Which of 11 crystals that contain niobium has a formation energy of -0.96 eV/atom, within 0.10 eV/atom? Candidates are calculated one at a time, using r2SCAN in GPAW.

Known values of the volume per atom, from earlier calculations, are as follows:

<table>
<tr><th>candidate</th><th>structure</th><th>volume per atom (Å³)</th></tr>
<tr><td>Ta2NbN3</td><td>P3m1</td><td>12.98</td></tr>
<tr><td>Nb2MoO6</td><td>P4_2/mnm</td><td>11.48</td></tr>
<tr><td>NbAl5AgW2</td><td>Fmm2</td><td>15.98</td></tr>
<tr><td>NbW</td><td>P4/nmm</td><td>16.87</td></tr>
<tr><td>NbW2Mo</td><td>P2/m</td><td>16.31</td></tr>
<tr><td>ZrNbSiC</td><td>R3m</td><td>15.09</td></tr>
<tr><td>Nb2Ru3MoSi3</td><td>Amm2</td><td>14.49</td></tr>
<tr><td>Ta2NbN3</td><td>R32</td><td>10.80</td></tr>
<tr><td>TiNbW2O8</td><td>Pmmm</td><td>11.11</td></tr>
<tr><td>TiNbMoSi6</td><td>P2</td><td>13.99</td></tr>
<tr><td>TiNbSi2Ge2</td><td>C2</td><td>15.13</td></tr>
</table>

Earlier results for crystals that contain niobium show a trend. Those with a larger volume per atom mostly have a higher formation energy. This guides the choice.

1. Candidate one is ZrNbSiC. Result: -0.62 eV/atom.
2. The result is too high. Next is Nb2Ru3MoSi3, with a smaller volume per atom (14.49 Å³). It gives -0.59 eV/atom.
3. The rule of thumb fails for Nb2Ru3MoSi3. The result moved away from the target. The volume per atom is only a partial guide. With the value above the target, TiNbMoSi6 is chosen for its smaller volume per atom of 13.99 Å³. It yields -0.50 eV/atom.
4. Against expectation, TiNbMoSi6 moved the result away from the target. The volume per atom does not explain everything. Since the value exceeds the target, we turn to a crystal with a smaller volume per atom, Ta2NbN3 (P3m1) (12.98 Å³). Its result is -0.92 eV/atom.

This crystal fits the requirement. No further candidates are needed.